For CdAgIrSn (P2_1), the biaxial strain in the (100) plane was sought at which the calculated volume per atom equals 18.57 Å³ within 0.03 Å³. All runs used PET-OMAD-S in UPET 0.3.1. At -1.6, -0.8, 0, +0.8 and +1.6 %, and at no other setting, runs could be performed.

The first run, at 0 %, gives 18.25 Å³. Given that stretching a crystal usually gives it more volume, and that the value so far is too low, the next setting is +0.8 %. It gives 18.42 Å³. Joining the last two runs by a straight line gives an estimate of about +1.51 %, and the closest setting that can be used, +1.6 %, gives 18.59 Å³. The result meets the target of 18.57 Å³ within the tolerance, which ends the search.

The table below collects every run from the preceding text, in the order of execution.

```json
[
  {"strain (%)": 0, "volume per atom (Å³)": 18.25},
  {"strain (%)": 0.8, "volume per atom (Å³)": 18.42},
  {"strain (%)": 1.6, "volume per atom (Å³)": 18.59}
]
```